A search over the share of Cd replaced by Zn for a target maximum zone-centre vibration frequency of CdTe (zinc blende)

The question is this. At which share of Cd replaced by Zn does the maximum zone-centre vibration frequency of CdTe (zinc blende) reach 155.52 cm⁻¹, within 2.00 cm⁻¹? Calculations with PBE in GPAW will answer it. Only the settings 0, 25, 50, 75 and 100 % can be computed. Values between them are not available.

The first run, at 75 %, gives 167.04 cm⁻¹. So far the value is too high. To learn which way to go, we calculate at 25 % as well. This gives 154.53 cm⁻¹. This is within the tolerance. No further run is needed.